# Screening crystals of space group Amm2 for a specified mean nearest-neighbour distance

Which of 14 crystals of space group Amm2 has a mean nearest-neighbour distance of 2.47 Å, within 0.03 Å? The mean nearest-neighbour distance is calculated with r2SCAN in GPAW, one candidate at a time. The following table gives the known mean atomic mass of each candidate.

| candidate | mean atomic mass (u) |
|---|---|
| Ti2NbCN2 | 38.1 |
| CaHf2PbO6 | 70.0 |
| Si6GeSn | 45.0 |
| TiNbCu4 | 65.8 |
| CsGeIBr2 | 98.4 |
| TaVFe2O8 | 39.3 |
| MnFeNi9Pt | 69.5 |
| Zn9Cd | 70.1 |
| MgZn3O4 | 35.6 |
| Si22SnC | 31.2 |
| CaLaAuSi3 | 76.7 |
| Hf2SnPbO6 | 77.9 |
| Ga3InAs4 | 78.0 |
| Fe2NiCu4Pt | 77.5 |

The choice is guided by earlier results for crystals of space group Amm2: a higher mean atomic mass usually comes with a larger mean nearest-neighbour distance. For Hf2SnPbO6, the first candidate, the mean nearest-neighbour distance is 2.07 Å. The value falls short of the target, so the next candidate has a higher mean atomic mass. CsGeIBr2, at 98.4 u, gives 2.91 Å. This is too high, so the next candidate has a lower mean atomic mass: Ga3InAs4, with 78.0 u. It gives 2.48 Å. This meets the target within the tolerance, so the search ends here with this crystal.